Determination of the share of Al replaced by Ga at which AlN (rock salt) attains a given band gap

At what share of Al replaced by Ga does the band gap of AlN (rock salt) come to 2.700 eV? A result within 0.060 eV is accepted, and each run is made with mBJ in VASP 6.6.1. The crystal structures had been relaxed with PBEsol before these calculations were made. The settings at which a calculation may be performed are restricted to 0, 25, 50, 75 and 100 %.

First, the calculation is carried out at 25 %. The result is 3.253 eV. A value above the target is obtained, and a second point is needed to see the trend. At 0 %, the result is 5.709 eV. The change went the wrong way, and the search is turned around. At 50 %, a value of 2.677 eV is found. This value is accepted, as it lies within the tolerance of the target. From interpolation between the runs, the setting for exactly 2.700 eV is estimated to be about 49.0 %.

The runs are collected in the following table, in the order in which they were made.

| share replaced (%) | band gap (eV) |
|---|---|
| 25 | 3.253 |
| 0 | 5.709 |
| 50 | 2.677 |